The aim is to find the share of Sc replaced by Ti at which ScAl3 (Cu3Au type) attains a lattice parameter a of 4.0258 Å (tolerance 0.0020 Å). Calculations with r2SCAN+D3(BJ) in the unnamed code are used to answer this. Calculations are available only at the following settings: 0, 6.25, 12.5 and 25 %.

At 12.5 %, the initial calculation yields 4.0439 Å. The value exceeds the target, and one run alone does not indicate the direction of change. A second run at 0 % yields 4.0615 Å. From the last two runs, a linear estimate puts the target at approximately 25.4 %. The nearest setting that can be used is 25 %, which gives 4.0263 Å. With this result inside the tolerance, the search stops.